This section searches 8 single layers for one whose electron affinity is 4.95 eV, within 0.06 eV. Each candidate is calculated in turn with TPSS in VASP. The crystal structures had been relaxed with r2SCAN before these calculations. The table below collects the band gap of the candidates, as found in earlier calculations.

| candidate | band gap (eV) |
|---|---|
| AlGa3In4Se2S6 | 2.102 |
| GaSe | 2.080 |
| GaTe | 1.617 |
| BiSbSe3 | 0.695 |
| BiSbS3 | 0.928 |
| BiSbTe3 | 0.833 |
| Ga3TeSe2 | 1.772 |
| Al2In2SeS3 | 2.305 |

Since earlier results for single layers show that those with a larger band gap mostly have a smaller electron affinity, the band gap of each candidate offered a guide to where its electron affinity would lie.

The first candidate is Ga3TeSe2, and its electron affinity comes out as 3.72 eV. This is below the target, and BiSbTe3 is chosen next for its smaller band gap of 0.833 eV. It yields 4.39 eV. With the value too low, a candidate with a smaller band gap follows. BiSbSe3, whose band gap is 0.695 eV, gives 4.96 eV. This matches the target of 4.95 eV, so the search stops with this crystal.